At which biaxial strain in the (0001) plane would the mean nearest-neighbour distance of Ni3Pd3Si2Ge (P-6) come to 2.4015 Å, within 0.0006 Å? We answered this with PBE runs in VASP. Only the settings 0, +0.5, +1 and +1.5 % were accessible to the calculations.

The search began at 0 %, with a result of 2.3982 Å.

Because stretching a crystal usually moves its atoms apart, and the value so far was too low, we moved to +1 %. It gave 2.4058 Å.

A straight line through the last two runs reached the target at about +0.43 %. The nearest available setting was +0.5 %, which gave 2.4018 Å.

The value was within the tolerance, which ended the search.